The question is which of 15 crystals that contain tin reaches a mean nearest-neighbour distance of 2.4585 Å, give or take 0.0300 Å. Each candidate gets its own AM05 calculation in VASP 6.6.1. Here's the mean atomic mass of each candidate, which we already know:

```
candidate           mean atomic mass (u)
TiSnO4 (I-4m2)                      38.4
Si2GeSnO8 (Pmmm)                    31.3
Ru3OsGeSn3 (P1)                    115.3
Ge2SnC (P-6m2)                      69.0
Ba2ZrSnO6 (P4/mmm)                  58.1
Si2Ge5Sn (P3m1)                     67.3
SnPb3Se4 (Pm-3m)                   132.0
Fe2CoSn (F-43m)                     72.3
GeSn (P2)                           95.7
CaSnN2 (R-3m)                       46.7
BaNaSnBiO6 (F-43m)                  58.4
Si7Sn (P-43m)                       39.4
Ge3Sn (P-4m2)                       84.1
Sr2TiSnO6 (I4/m)                    43.8
SnGeSiC (Pmm2)                      57.9
```

Looking at earlier results for crystals that contain tin, we see that a higher mean atomic mass usually comes with a larger mean nearest-neighbour distance. That tells us where to look.

1. The first candidate is Ru3OsGeSn3, which gives 2.5580 Å.
2. Since the result is above the target, we pick GeSn with its lower mean atomic mass of 95.7 u. That gives 2.7677 Å.
3. So GeSn took us further from the target, even though mean atomic mass said otherwise. Mean atomic mass is only a rough guide, and the search continues. Since the result is above the target, we pick Si2Ge5Sn with its lower mean atomic mass of 67.3 u. That gives 2.4495 Å.

So this is the crystal we were looking for.